### The volume per atom of crystals that contain iron and the search for a target value

We look among 11 crystals that contain iron for a volume per atom of 13.44 Å³ within 0.50 Å³, calculating one candidate after another with PBE in VASP 6.6.1. Each candidate's mean atomic mass is known beforehand and given below.

| candidate | structure | mean atomic mass (u) |
|---|---|---|
| Tb2FeGe4 | Cmcm | 94.89 |
| NdFe5P3 | Cmcm | 57.38 |
| Ti18Fe5Sn4 | Pm | 59.84 |
| LaFeBi | Pnma | 134.58 |
| FeMo4Se8 | F-43m | 82.42 |
| PrMn2Fe2Sn2 | Pnnm | 85.70 |
| Ho2FeSe4 | spinel | 100.23 |
| MnFe2Ni3 | P4/mmm | 57.12 |
| Cs2CdFeGe6N6 | Fm-3m | 59.62 |
| Tm12Fe2Pb3 | I4/mmm | 162.38 |
| ScFe6Ge6 | P6/mmm | 62.75 |

In earlier results for crystals that contain iron, mean atomic masses and volumes per atom mostly rise together, a higher mean atomic mass going with a larger volume per atom. This guides the choice.

1. Start with PrMn2Fe2Sn2: 18.54 Å³.
2. Too high. Next is NdFe5P3, whose mean atomic mass is lower (57.38 u). Result: 13.40 Å³.

This is the crystal sought. The search took two runs.